### Progress on adjusting thickness of a film with (110) faces to bring the band gap of CdF2 (fluorite) to a target value

At which thickness of a film with (110) faces does CdF2 (fluorite) reach a band gap of 3.293 eV, within 0.030 eV? We settle this with PBEsol calculations done in the unnamed plane-wave code. The calculations can be done at 3.8, 9.5, 15.2 and 21 Å and at no other settings.

A first run at 21 Å yields 2.767 eV. The first run already used the setting at the end of the range, and its value came out too low. Only settings on one side remain, so the next run used 15.2 Å, which gave 2.790 eV. The last step went the right way but not far enough, so the next run is at 9.5 Å, further on. It gives 2.810 eV. Since the last step did not go far enough, the next setting is 3.8 Å, further in the same direction, with a result of 3.272 eV. That meets the target of 3.293 eV within the tolerance, which ends the search after four runs.